At which pressure does the mean nearest-neighbour distance of ZrTi2MoN4 (R3m) reach 2.1538 Å, within 0.0006 Å? I answer this with PBE calculations in CP2K 2026.2. Runs are available at 0, 1.5, 3 and 4.5 GPa and at no other setting.

I start at 0 GPa and get 2.1575 Å. The value so far is too high. Since pressure usually brings the atoms closer together, I know which side to search on, and I try 3 GPa next. It gives 2.1497 Å. A straight line through the last two runs reaches the target at about 1.4 GPa. The nearest setting available is 1.5 GPa, and it gives 2.1536 Å. This meets the target of 2.1538 Å within the tolerance, and the search stops.